Calculations with r2SCAN+D4 in the unnamed code are made one candidate at a time, to find which of 9 films that contain nitrogen has an ionisation energy of 5.571 eV, within 0.040 eV.

Each candidate's band gap has been calculated before, and the values are listed below.

| candidate | crystal structure | film | band gap (eV) |
|---|---|---|---|
| Si3N4(0001) | P6_3/m | 7.3 Å | 2.409 |
| Ga5AsP3N(100) | Imm2 | 3.8 Å | 0.915 |
| Al2BN3(100) | Cmc2_1 | 13.4 Å | 3.337 |
| In3P2N(11-20) | P3m1 | 5.9 Å | 0.786 |
| AlN(11-20) | wurtzite | 7.8 Å | 3.329 |
| CsCN(010) | Amm2 | 17.2 Å | 4.733 |
| Ga2PN(11-20) | P3m1 | 5.3 Å | 1.351 |
| Sr2NF(001) | Fd-3m | 5.3 Å | 0.844 |
| Zn2GaNO2(100) | Cmc2_1 | 9.6 Å | 1.904 |

Guided by earlier results for films that contain nitrogen, the search relies on the finding that those with a larger band gap mostly show a higher ionisation energy.

To begin, Si3N4(0001) is calculated. Its ionisation energy is 5.945 eV. Above the target, then. Next in line is Zn2GaNO2(100), chosen for its smaller band gap of 1.904 eV, and it gives 5.731 eV. Going by a straight line through the last two results, the target should sit at a band gap of about 1.526 eV. Next comes Ga2PN(11-20) (1.351 eV), giving 5.597 eV. This crystal fits, and the search ends here.